This search covers 15 films that contain chlorine. The aim is an ionisation energy of 5.5 eV, with a tolerance of 0.1 eV, and the ionisation energy is computed with HSE06@PBE in GPAW for one candidate at a time. The crystal structures were relaxed beforehand with PBEsol, a different method from the one used for these values.

We start from the band gap of each candidate, which earlier calculations provide:

```
candidate       crystal structure                    film  band gap (eV)
NaCl(001)               rock salt                  14.0 Å           6.38
RbKCl2(110)                     –  9 Å, Rb at the surface           5.61
K2Na3Cl5(001)                   –  14 Å, K at the surface           5.86
Sr2CN2Cl2(100)               C2/m                  14.3 Å           4.43
PbClF(100)                 P4/nmm                   4.1 Å           4.84
Cs2SnCl6(110)               Fm-3m                  14.6 Å           4.04
Ca2NCl(11-20)                R-3m                   5.4 Å           1.51
KTlCl2(10-10)               P-3m1                   3.7 Å           4.26
SrCl2(010)                   Pnnm                  16.6 Å           6.42
RbGeCl3(100)               P2_1/m                  16.4 Å           4.67
Li4BrCl3(010)                C2/m                   9.1 Å           5.88
AgBi2S3Cl(010)             P2_1/m                   9.9 Å           2.07
CsKCl2(110)                     –  9 Å, Cs at the surface           5.07
Na2CdCl4(010)                Pbam                  11.8 Å           5.23
CaBrCl(111)                     –  8 Å, Br at the surface           6.24
```

We let earlier results guide the search. For films that contain chlorine, those with a larger band gap have mostly shown a higher ionisation energy. For the first candidate, RbKCl2(110), the result is 6.6 eV. Too high. We therefore moved to a smaller band gap and took Sr2CN2Cl2(100), with 4.43 eV. It yields 5.4 eV. This crystal is the one we were looking for, so the search stops here.